It is to be determined which of 8 crystals of space group Cm that contain phosphorus reaches a band gap of 1.41 eV, with a tolerance of 0.05 eV. The calculations are run one candidate at a time in SIESTA, with WC. Prior to these calculations, the structures were relaxed with r2SCAN.

The mean atomic mass is already known for each candidate and is listed below.

| candidate | mean atomic mass (u) |
|---|---|
| AlGaIn2P4 | 56 |
| TaNbAsP | 95 |
| AlGa2InP4 | 51 |
| Al3GaIn2As3P3 | 58 |
| In3SbAsP | 95 |
| TaNb3P4 | 73 |
| AlGa2P3 | 43 |
| Al2Ga3InP6 | 47 |

The candidates were chosen with the help of a trend seen in earlier results for crystals of space group Cm that contain phosphorus: where the mean atomic mass is higher, the band gap is mostly smaller.

For AlGa2InP4, the first candidate, a band gap of 1.10 eV is calculated.

With the result below the target, AlGa2P3 is calculated next, as its mean atomic mass of 43 u is lower. This yields 1.41 eV.

The target of 1.41 eV is met within the tolerance, so this crystal is the one that was looked for.